# Search among crystals of two elements for a target effective hole mass

This search runs through 16 crystals of two elements one at a time, calculating the effective hole mass with PBEsol in CP2K, until one gives 0.66 mₑ within 0.08 mₑ. The table lists the minimum direct gap of every candidate, taken from earlier calculations.

```json
[
  {"candidate": "MgS", "structure": "rock salt", "minimum direct gap (eV)": 3.406},
  {"candidate": "RbI", "structure": "rock salt", "minimum direct gap (eV)": 3.677},
  {"candidate": "Al2O3", "structure": "C2/m", "minimum direct gap (eV)": 4.628},
  {"candidate": "MgTe", "structure": "zinc blende", "minimum direct gap (eV)": 1.744},
  {"candidate": "TiO2", "structure": "Pbcn", "minimum direct gap (eV)": 2.672},
  {"candidate": "PtP2", "structure": "Pa-3", "minimum direct gap (eV)": 1.636},
  {"candidate": "ZrO2", "structure": "fluorite", "minimum direct gap (eV)": 3.836},
  {"candidate": "KSb", "structure": "P2_1/c", "minimum direct gap (eV)": 0.626},
  {"candidate": "CaO", "structure": "rock salt", "minimum direct gap (eV)": 4.081},
  {"candidate": "GaP", "structure": "zinc blende", "minimum direct gap (eV)": 1.654},
  {"candidate": "CdS", "structure": "wurtzite", "minimum direct gap (eV)": 1.036},
  {"candidate": "Si3Ge7", "structure": "R3m", "minimum direct gap (eV)": 0.362},
  {"candidate": "BaS2", "structure": "I4/mmm", "minimum direct gap (eV)": 1.402},
  {"candidate": "CaSe", "structure": "rock salt", "minimum direct gap (eV)": 3.098},
  {"candidate": "BaO", "structure": "rock salt", "minimum direct gap (eV)": 1.902},
  {"candidate": "KN3", "structure": "R-3m", "minimum direct gap (eV)": 4.518}
]
```

Earlier results for crystals of two elements show that those with a larger minimum direct gap mostly have a larger effective hole mass. This guides the choice of candidates.

The search starts with CaSe, which gives 0.37 mₑ.

The result falls short of the target. Next comes MgS, whose minimum direct gap is larger at 3.406 eV. Result: 0.48 mₑ.

A straight line through the last two results puts the target at a minimum direct gap of about 3.910 eV. Of the remaining candidates, ZrO2 comes nearest (3.836 eV) and gives 0.70 mₑ.

The search ends with this crystal.